The aim is to identify which of 16 crystals that contain cobalt has a volume per atom of 16.23 Å³, to within 0.40 Å³. The volume per atom is calculated with PBE in VASP, one candidate at a time. Each candidate is listed below together with its mean atomic mass, which is already known.

```
candidate              mean atomic mass (u)
Cr6CoRuN2 (P4/mmm)                     50.0
ZrCo3B2 (P6/mmm)                       48.3
Sr5Co4Rh10Si10 (Fmmm)                  68.4
CoCuSe2 (P3m1)                         70.1
ErCoSn (Pnma)                         115.0
LaCoCu (Pnma)                          87.1
NdCo4B (P6/mmm)                        65.1
Tb5Co2C6 (R-3m)                        75.7
Dy2Ga7Co3Ge2 (Cmcm)                    81.1
ErCoB4 (Pbam)                          44.9
MgGa6Co6 (P6/mmm)                      61.2
SrAl4Co (Cmcm)                         42.4
V2Mn2Co11Ge5 (R-3m)                    61.2
Co5Ru (P-3m1)                          66.0
CoRh (P4/mmm)                          80.9
BaCo2As2 (I4/mmm)                      81.0
```

Among crystals that contain cobalt, a higher mean atomic mass has generally been found to accompany a larger volume per atom in earlier results. The selection of candidates is guided accordingly. The calculation for ErCoB4, taken first, gives 9.31 Å³. To raise the result, a candidate with a higher mean atomic mass is selected, namely CoRh (80.9 u). It yields 12.66 Å³. This value is too low, so a crystal with a higher mean atomic mass is considered next: LaCoCu, whose mean atomic mass is 87.1 u. It gives 18.37 Å³. Drawing a straight line through the two most recent results, the target corresponds to a mean atomic mass of roughly 84.8 u. Among the candidates left, Dy2Ga7Co3Ge2, with 81.1 u, lies closest, and its calculation gives 15.90 Å³. With this result, the crystal sought has been found, the target of 16.23 Å³ having been met after four runs.